# Finding a wanted minimum direct gap within crystals of space group Pc

Among 8 crystals of space group Pc, one with a minimum direct gap of 0.499 eV, within 0.100 eV, was sought. Candidates were calculated one after another with PBEsol in ABINIT. Values of formation energy for all candidates were available from earlier calculations and are tabulated below.

| candidate | formation energy (eV/atom) |
|---|---|
| AlGaAg2O4 | -1.52 |
| Li2AlGaO4 | -2.42 |
| Na2AlGaO4 | -2.25 |
| AlGaCu2O4 | -1.55 |
| ZrHfSe4 | -1.25 |
| ZrHfO4 | -3.56 |
| Mg2GeSnN4 | -0.58 |
| HfTiSe4 | -1.05 |

The choice of candidates followed a trend seen in earlier results for crystals of space group Pc: where the formation energy was higher, the minimum direct gap was mostly smaller.

The first calculation, for ZrHfSe4, returned 0.677 eV. Too high. A higher formation energy was sought, and HfTiSe4, at -1.05 eV/atom, gave 0.510 eV. With this result inside the tolerance, the crystal was identified and no further candidates were examined. The search used two runs.